# Search among crystals that contain aluminium for a target bulk modulus

Sought: one of 10 crystals that contain aluminium with a bulk modulus of 159.7 GPa, within 5.0 GPa. Candidates are calculated one at a time with PET-OMat-S in UPET 0.3.1.

For each candidate, the formation energy from earlier calculations is:

| candidate | structure | formation energy (eV/atom) |
|---|---|---|
| Sc2Al3InN6 | P31m | −1.19 |
| Al2B2P3N | Fmm2 | −0.32 |
| Al4NiPt2Ru | Pmmm | −0.84 |
| AlIn4Sb4As | Imm2 | −0.13 |
| Al5P2N3 | R-3m | −0.60 |
| Al5GaSb3As3 | P3m1 | −0.26 |
| Al2Co | antifluorite | −0.30 |
| Al2Fe | I4/mmm | −0.36 |
| AlSb | Pa-3 | −0.04 |
| TiAlAgRu | I-4m2 | −0.28 |

For crystals that contain aluminium, earlier results link a higher formation energy to a lower bulk modulus in most cases. The choice follows this rule.

Al4NiPt2Ru is calculated first and gives 181.6 GPa. This is too high, so the next candidate has a higher formation energy: Al5P2N3, with −0.60 eV/atom. It gives 162.5 GPa. That is close enough to the target, and this crystal is the one looked for.